Selecting from films with (111) faces that contain gallium by density of states near the Fermi level

With PBEsol in VASP, the density of states near the Fermi level of 11 films with (111) faces that contain gallium is calculated in turn to find one within 0.03 states/eV per atom of 0.60 states/eV per atom. For each candidate, the mean nearest-neighbour distance is known from earlier calculations:

| candidate | crystal structure | film | mean nearest-neighbour distance (Å) |
|---|---|---|---|
| Ga4In2Au3(111) | – | 10 Å, In at the surface | 2.66 |
| La2MnAl3Ga3(111) | – | 10 Å, Al at the surface | 2.62 |
| La2MnGa3Ge3(111) | – | 10 Å, Ge at the surface | 2.67 |
| Ga4Au3Sb2(111) | – | 10 Å, Sb at the surface | 2.64 |
| Ga2Au(111) | – | 10 Å, Ga at the surface | 2.62 |
| GaNi3(111) | Cu3Au type | 4.1 Å | 2.42 |
| La2MnGa3Cd3(111) | – | 10 Å, Cd at the surface | 2.70 |
| AlGaNi6(111) | – | 8 Å, Al at the surface | 2.45 |
| La2MnGa6(111) | Fm-3m | 5.1 Å | 2.61 |
| ZnGaPt6(111) | – | 9 Å, Ga at the surface | 2.71 |
| GaNi6Si(111) | – | 8 Å, Si at the surface | 2.43 |

The choice is guided by earlier results for films with (111) faces that contain gallium: where the mean nearest-neighbour distance is larger, values of density of states near the Fermi level are mostly lower. The first result, for Ga4In2Au3(111), is 0.44 states/eV per atom. That is too low, so a crystal with a smaller mean nearest-neighbour distance comes next: La2MnAl3Ga3(111), with 2.62 Å. It gives 0.60 states/eV per atom. This crystal is the one looked for, found after two runs.